**Selecting from crystals that contain gallium by minimum direct gap**

Of 15 crystals that contain gallium, which reaches a minimum direct gap of 1.016 eV (tolerance 0.100 eV)? Each candidate is calculated in turn with r2SCAN in GPAW. The structures used here were first relaxed with PBEsol. The mean atomic mass is already known for each candidate:

\begin{tabular}{lrr}
\hline
candidate & structure & mean atomic mass (u) \\
\hline
AlGa3O6 & Cm & 33 \\
LiGaSiO4 & C2/m & 24 \\
AgGaS2 & I-42d & 60 \\
GaAlN2 & Pmn2\_1 & 31 \\
Ga3In2As3P2 & Cm & 73 \\
AlGa7P8 & P3m1 & 48 \\
Al2GaP3 & Cc & 36 \\
ScGaO3 & R32 & 33 \\
Ga7SbAs2P4 & Cm & 63 \\
Ga2HgS4 & I-4 & 67 \\
ScGaN2 & P3m1 & 36 \\
AlGaCu2O4 & P2/m & 36 \\
Al2Ga2Sb3P & P-4m2 & 74 \\
AlGa2P3 & I-4m2 & 43 \\
Ga2In2As3P & Pm & 78 \\
\hline
\end{tabular}

Guide for the search: in crystals that contain gallium, earlier results pair a higher mean atomic mass mostly with a smaller minimum direct gap.

The first candidate, Ga7SbAs2P4, gives 1.223 eV.

A higher mean atomic mass should lower the result. Candidate Ga2HgS4 (67 u) gives 2.193 eV.

Against the rule of thumb, Ga2HgS4 lands further from the target. The mean atomic mass alone does not decide the result. Since the value is above the target, Ga2In2As3P follows, with its higher mean atomic mass of 78 u. It gives 0.592 eV.

The last two results, joined by a straight line, place the target near a mean atomic mass of 75 u. Of the remaining candidates, Al2Ga2Sb3P (74 u) is closest. Result 0.956 eV.

The target was 1.016 eV, and this crystal meets it. Search stopped after four runs.